The goal is a lattice thermal conductivity at 300 K of 52.9 W/(m K), with a tolerance of 3.0 W/(m K). We go through 14 crystals of space group P-4m2 one at a time and calculate the lattice thermal conductivity at 300 K with PET-OMAD-S in UPET. For all candidates, the mean atomic mass is available beforehand, as listed below.

| candidate | mean atomic mass (u) |
|---|---|
| MgZnTe2 | 86.22 |
| MgZn3O4 | 35.56 |
| AlGa2InAs4 | 72.62 |
| ScAl2Ga3N6 | 32.68 |
| MgCd3O4 | 53.19 |
| Cd3HgS4 | 83.26 |
| ZnBeS2 | 34.63 |
| Mg3HgS4 | 50.22 |
| Al3InSb2As2 | 73.64 |
| CdZnS2 | 60.48 |
| ScInN2 | 46.95 |
| AlBN2 | 16.45 |
| Be4Te3Se | 62.23 |
| InCuTe2 | 108.39 |

Earlier results for crystals of space group P-4m2 show that those with a higher mean atomic mass mostly have a lower lattice thermal conductivity at 300 K. This guides the choice of the next candidate.

A calculation on CdZnS2 opens the search and returns 15.6 W/(m K). Since the value is too low, the next choice is ZnBeS2, with a lower mean atomic mass of 34.63 u. The calculation returns 30.4 W/(m K). The result lies below the target. We move to a lower mean atomic mass and take AlBN2 (16.45 u), which yields 109.8 W/(m K). We next calculate ScAl2Ga3N6, whose mean atomic mass of 32.68 u lies nearest to the estimate of about 29.48 u from a straight line through the last two results. It gives 67.7 W/(m K). The search ends here without a match. The results so far and the search rule place the wanted crystal at mean atomic mass between 32.68 u and 34.63 u, but none of the untried candidates falls in that range. The closest result is that of ScAl2Ga3N6, at 67.7 W/(m K).